At which biaxial strain in the (10-10) plane does the volume per atom of Rh3Ru7 (P3m1) come to 14.15 Å³, within 0.03 Å³? Calculations with PET-MAD-S 1.6 in UPET are used to answer this. Runs can be performed at 0, +1, +2 and +3 %, and at no other setting.

At +1 %, the first run yields 13.76 Å³. It is known that stretching a crystal usually gives it more volume. As the value was too low, the search moved to +2 %, and the result was 13.94 Å³.

A straight line through the last two runs reaches the target at about +3.2 %. The nearest available setting is +3 %, which gives 14.14 Å³. This lies within the tolerance of the target value, and the search ends here.